Sought: which of 12 crystals of space group R-3m has an effective electron mass of 0.59 mₑ, within 0.02 mₑ. The effective electron mass is calculated with PBEsol in the unnamed plane-wave code, one candidate at a time. Known band gap of the candidates, from previous calculations:

\begin{tabular}{lr}
\hline
candidate & band gap (eV) \\
\hline
BaHgSe2 & 1.790 \\
ScAgO2 & 2.179 \\
RbBiO2 & 0.760 \\
Al4InN5 & 2.869 \\
LiAsSe2 & 0.799 \\
AlCuSe2 & 0.913 \\
Pb2TeSe & 0.414 \\
Na3AgO2 & 1.331 \\
Cs4PdPt & 0.764 \\
Mg8Te3Se4S & 0.632 \\
YGaN2 & 1.437 \\
Sc3GaN4 & 0.437 \\
\hline
\end{tabular}

Among crystals of space group R-3m, a larger band gap has mostly gone with a larger effective electron mass in earlier results. The choice is guided by this.

The first candidate is Mg8Te3Se4S, with an effective electron mass of 0.25 mₑ. The value lies below the target. A larger band gap is therefore sought, and ScAgO2, at 2.179 eV, gives 0.59 mₑ. With this, a crystal matching the target of 0.59 mₑ is identified. The search ends here.